There are 11 crystals of space group Cm to choose from. The aim is a minimum optical phonon frequency of 36 cm⁻¹, within 1 cm⁻¹. Candidates are calculated one after the other with PET-OMat-S+D3(BJ) in UPET 0.3.1.

Earlier calculations give the mean nearest-neighbour distance of each candidate. The table lists them.

| candidate | mean nearest-neighbour distance (Å) |
|---|---|
| ScSb3Te2Se4 | 2.812 |
| Ga8Te2Se3S3 | 2.447 |
| AlB5PN5 | 1.521 |
| ZrHf2SeS5 | 2.549 |
| In8Se5S3 | 2.593 |
| In3SbAs2 | 2.677 |
| GaIn4AsP4 | 2.486 |
| Sn5Se7S3 | 2.664 |
| In3Se2S | 2.600 |
| Ga2In4As3P3 | 2.492 |
| Sc2GaIn2N5 | 2.210 |

Among crystals of space group Cm, a larger mean nearest-neighbour distance mostly goes with a lower minimum optical phonon frequency. Earlier results show this. We use it to choose the next candidate.

The first crystal tried is In3SbAs2. The result is 28 cm⁻¹. This result is too low. A crystal with a smaller mean nearest-neighbour distance is tried next. That is ZrHf2SeS5, with a mean nearest-neighbour distance of 2.549 Å. It gives 59 cm⁻¹. The last two results define a straight line. That line reaches the target at a mean nearest-neighbour distance of about 2.644 Å. Of the candidates left, Sn5Se7S3 is nearest (2.664 Å). It yields 36 cm⁻¹. The value meets the target of 36 cm⁻¹. The search ends with this crystal.